The pressure that brings Si3Sn3P8 (P-6) to the wanted volume per atom

You want to know what pressure brings the volume per atom of Si3Sn3P8 (P-6) to 25.06 Å³, give or take 0.05 Å³. I find out with PET-OMat-S in UPET. I can run the calculations at 0, 0.5, 1, 1.5 and 2 GPa and at no other settings.

My first run is at 2 GPa. It gives 24.61 Å³.

So far the value comes out too low. I choose 1 GPa next because pressure lowers the volume per atom, and it gives 25.07 Å³.

The run at 1 GPa gives 25.07 Å³, close enough to 25.06 Å³. I need two runs to get there.

Interpolating between the results, I estimate exactly 25.06 Å³ at about 1.022 GPa.